We are looking for a band gap of 2.3 eV, within 0.2 eV, among 12 crystals that contain magnesium. The band gap is calculated for one crystal at a time, with PBE in GPAW 26.7.0. The structures used here were relaxed beforehand with PBEsol. Each candidate's mean atomic mass is known in advance and listed here.

| candidate | structure | mean atomic mass (u) |
|---|---|---|
| MgSiN2 | R-3m | 20.1 |
| Mg2ZrTiO6 | P4mm | 28.4 |
| Mg2SeS | P4/mmm | 39.9 |
| LaLuMgO4 | I4mm | 57.5 |
| Y2MgGe2 | P4/mbm | 69.5 |
| Mg2AgPt | P4/mmm | 87.9 |
| MgZn2CdTe4 | Pm | 97.2 |
| Mg11Co2 | I-43m | 29.6 |
| MgZnHg2Se4 | C2 | 100.8 |
| BaSr3Mg2P3Cl3 | Cm | 54.0 |
| Ca2MgP2H4O10 | P-1 | 17.4 |
| SrMgTi2O6 | P4mm | 30.4 |

This trend holds for crystals that contain magnesium in earlier results: a higher mean atomic mass mostly comes with a smaller band gap. It helps us decide which candidate to try. Our first calculation is for MgZnHg2Se4, and it gives a band gap of 0.4 eV. Since the result is too low, Y2MgGe2 comes next. Its mean atomic mass of 69.5 u is lower. The calculation gives 0.0 eV. This time the rule of thumb failed: Y2MgGe2 took us further from the target. The mean atomic mass alone does not decide the outcome. Being below the target, the result points to a lower mean atomic mass. For SrMgTi2O6 (mean atomic mass 30.4 u), the calculation gave 2.3 eV. This crystal fits the target, and the search is done.